Problem: find the share of Si replaced by Ge for which the lattice parameter c of Si4PbC5 (R3m) equals 40.0056 Å within a tolerance of 0.0700 Å. Calculations use PET-OMat-S in UPET. Consider only 0, 25, 50, 75 and 100 %, since runs at any other setting are not possible here.

We begin at 25 % and obtain 40.3758 Å. The result exceeds the target. With only one run the direction is unknown, so we calculate at 75 % as well and obtain 41.0372 Å. The last step went the wrong way. The next run is therefore at 0 %, on the other side, and gives 40.0230 Å. The value is accepted. In total, three runs were made.